**Biaxial strain in the (010) plane needed for a given density in Al2Ga2SbAs3 (Cm)**

For Al2Ga2SbAs3 (Cm), the biaxial strain in the (010) plane is sought at which the density comes to 4.37 g/cm³ (within 0.01 g/cm³). The runs use MACE-MPA-0 in MACE. Only the settings 0, +0.75, +1.5 and +2.25 % are available for runs.

The search starts at +1.5 %, which gives 4.42 g/cm³.

The result so far is too high. As stretching a crystal usually lowers its density, the search moves to +2.25 %, which yields 4.37 g/cm³. The result is close enough to 4.37 g/cm³, and the search is complete after two runs.